For WSeS (single layer), the mean nearest-neighbour distance depends on the strain along a shortest lattice vector under uniaxial stress. The aim is a mean nearest-neighbour distance of 2.432 Å, within 0.001 Å. We calculate it with PBEsol in Quantum ESPRESSO 7.5. The choice of setting is limited. A run can be made at 0, +1, +2 and +4 % only.

We begin at 0 %. The result is 2.438 Å.

The value from the first run is too high. That run used the outermost setting, so nothing lies further in that direction. We therefore turn to +2 %, and obtain 2.432 Å.

The result is close enough to 2.432 Å. The search is complete after two runs.